### Tuning the density of states near the Fermi level of CoPt (P4/mmm) by thickness of a film with (110) faces

To establish the thickness of a film with (110) faces that gives CoPt (P4/mmm) a density of states near the Fermi level of 1.421 states/eV per atom, within 0.010 states/eV per atom, a series of PBEsol calculations is run in Quantum ESPRESSO 7.5. Calculations are available only at 5.6, 7.5, 9.4 and 11.3 Å.

At 11.3 Å, the starting point, the calculation gives 1.253 states/eV per atom. A value that is too low at the very edge of the range leaves only one direction open. Accordingly, 9.4 Å is tried next, with a result of 1.397 states/eV per atom.

The direction of the last step was correct, but its size was not sufficient. A run further on, at 5.6 Å, yields 1.657 states/eV per atom. The target lies between the results at 5.6 Å and 9.4 Å, so the next run is made at 7.5 Å, between the two. It gives 1.426 states/eV per atom. With this result inside the tolerance, the search is complete after four runs.